Calculations with PBE in the unnamed plane-wave code are used to find out at which biaxial strain in the (001) plane the mean nearest-neighbour distance of RuAs2 (Pnnm) equals 2.513 Å, within 0.003 Å. Only the following settings are available for runs: 0, +1, +2 and +3 %.

A first calculation at 0 % yields 2.465 Å.

Our current result is too low. We know that stretching a crystal usually moves its atoms apart, and this tells us to move to +1 %. There the value is 2.489 Å.

From a straight line through the last two points we estimate +2.0 %. The closest setting available is +2 %, giving 2.513 Å.

This result is close enough to the target of 2.513 Å, and we stop here after three runs.